The mean nearest-neighbour distance of Nd2CuO4 (I4/mmm) is to be brought to 2.1242 Å, within 0.0020 Å, by adjusting the biaxial strain in the (001) plane. Each run is a PBEsol calculation in the unnamed plane-wave code. Results can be obtained at -1.5, -0.75, 0, +0.75 and +1.5 % and at no other setting.

The search begins at +0.75 %, which gives 2.1571 Å. The search has so far produced a value that is too high. Because stretching a crystal usually moves its atoms apart, it proceeds to −0.75 %, where the result is 2.1359 Å. A straight line through the last two runs reaches the target at about −1.58 %. The nearest available setting, −1.5 %, gives 2.1255 Å. That result lies within the tolerance, and the search is complete.